We now ask which of 12 crystals of three elements has a minimum direct gap of 4.812 eV, within 0.300 eV. The minimum direct gap is calculated with PBE0 in the unnamed code, one candidate at a time. All structures had first been relaxed with PBEsol, and the calculations were then done on those structures.

Each candidate comes with a known mean atomic mass, listed here.

```
candidate,structure,mean atomic mass (u)
ZrSi2O6,C222,27.0
KNa2Cl3,Immm,31.9
Si2SnC3,Imm2,35.2
Ge2CO6,C222,28.1
AlBiO3,R3c,56.8
SnSiO4,P2_1,35.1
ScGaN2,R-3m,35.7
InTlTe2,I4/mcm,143.6
HfSnO4,P4/mmm,60.2
Sr3P2O8,R-3m,34.8
Hf2SnO6,Immm,63.5
Ga2InAs3,P3m1,79.8
```

Earlier results for crystals of three elements show that those with a higher mean atomic mass mostly have a smaller minimum direct gap. We use this to guide the choice of candidates.

The calculation for ZrSi2O6 comes first and gives 7.698 eV.

Since the value is too high, the next candidate should have a higher mean atomic mass. We take Hf2SnO6, with 63.5 u, which gives 4.319 eV.

From a linear estimate based on the last two runs, the target should lie at a mean atomic mass near 58.2 u. The closest candidate left is AlBiO3, with 56.8 u. Its result is 4.977 eV.

This crystal is the one we were looking for, so the search ends here.